Finding the biaxial strain in the (0001) plane for a target density in AlGa4P4N (R3m)

This search concerns AlGa4P4N (R3m) and its density. The target is 4.22 g/cm³, with a tolerance of 0.01 g/cm³. The setting to vary is the biaxial strain in the (0001) plane, and the runs use PET-OMat-S in UPET. The only settings that can be computed are -4.5, -3, -1.5 and 0 %.

The first run is at -1.5 %. It gives 4.03 g/cm³. The current value is too low. From physics, stretching a crystal usually lowers its density. The search therefore moves to -3 %. This run gives 4.13 g/cm³. Drawing a straight line through the last two results gives about -4.4 % for the target. The nearest setting available is -4.5 %. It yields 4.22 g/cm³. This value is close enough to 4.22 g/cm³. The search ends after three runs.

The table below gives each run in turn. The sequence matches the order of the work.

<table>
<tr><th>strain (%)</th><th>density (g/cm³)</th></tr>
<tr><td>-1.5</td><td>4.03</td></tr>
<tr><td>-3</td><td>4.13</td></tr>
<tr><td>-4.5</td><td>4.22</td></tr>
</table>